This page records a search for the share of F replaced by Cl that gives LuYF6 (Fm-3m) a mean nearest-neighbour distance of 2.293 Å, within 0.020 Å. All runs were made with PBEsol in CP2K. Runs can be performed at the following settings only: 0, 33.3, 50, 83.3 and 100 %.

The first run is made at 100 %, and 2.564 Å is obtained. Too high a value was returned by the first run, made at an extreme setting. This left settings on a single side, of which 50 % was taken next. It gave 2.293 Å. The target of 2.293 Å is reached within the tolerance. No further settings were tried.